The search concerns Zn4TeSe3 (P-43m): which pressure gives a mean nearest-neighbour distance of 2.4915 Å, within 0.0040 Å? It is carried out with Stillinger-Weber in LAMMPS 22 Jul 2025. Calculations are possible at 0, 2, 4 and 8 GPa and at no other setting.

First, 2 GPa is tried, giving 2.4718 Å. So far the result is too low. It is known that pressure usually brings the atoms closer together. The next setting was therefore 0 GPa, which gave 2.4941 Å. The target of 2.4915 Å is met within the tolerance. The search is complete after two runs. Exactly 2.4915 Å would be expected at about 0.23 GPa, interpolating between runs.